The question is which of 16 crystals that contain aluminium has a formation energy of -0.24 eV/atom, within 0.02 eV/atom. We calculate the formation energy for one candidate at a time, with PET-OMAD-S in UPET.

We begin from values obtained in earlier calculations. The volume per atom of each candidate is shown below.

```
candidate     structure  volume per atom (Å³)
La2Al4Cu3Ag3       Amm2                 18.04
Al2GaSbAs2           Cm                 24.75
InAlN2           Pmc2_1                 12.78
Al2In3Sb3As2        R3m                 29.64
Hf3TiAlSi3           Pm                 16.72
Al2GaAs2N         I-4m2                 17.69
AlGa2InAs4           Pm                 24.13
AlAg2Pt2As         P4mm                 16.81
AlCu3              Pmmn                 11.95
Al3Ga3Sb2As4         Pm                 24.77
Al2In3As5          Imm2                 25.94
Al2Ga2P3N            Pm                 17.77
Al3InAs4             Cm                 24.12
Al3In3AsP5           P1                 23.16
AlAs           P4_2/mnm                 24.00
AlN                 R3m                 10.49
```

To guide the choice, we rely on a trend seen in earlier results for crystals that contain aluminium: where the volume per atom is larger, the formation energy is mostly higher as well.

Run 1: Al2GaAs2N, which gives -0.46 eV/atom.

The result is below the target. We therefore choose a candidate with a larger volume per atom, namely Al3In3AsP5 (23.16 Å³), and obtain -0.36 eV/atom.

Too low. The next candidate should have a larger volume per atom, so we take Al3Ga3Sb2As4, whose volume per atom is 24.77 Å³. Result: -0.26 eV/atom.

That meets the target of -0.24 eV/atom, so the search stops with this crystal.